Here the goal is a minimum direct gap of 3.210 eV for BP (zinc blende), to within 0.030 eV, by adjusting the strain along [111] under uniaxial stress. I did the calculations with PBEsol in Quantum ESPRESSO. My runs are limited to -4.5, -3, -1.5 and 0 %, with nothing in between.

My first run was at 0 %, which gives 3.379 eV. With the first run placed at one end of the range of settings and its result too high, all remaining candidates lie on a single side. Among them, -3 % comes next, and it gives 3.025 eV. From a linear estimate on the last two runs, the target should be at about -1.4 %. I went with -1.5 %, the nearest option, and it gives 3.204 eV. This is close enough to 3.210 eV, so no further runs were needed.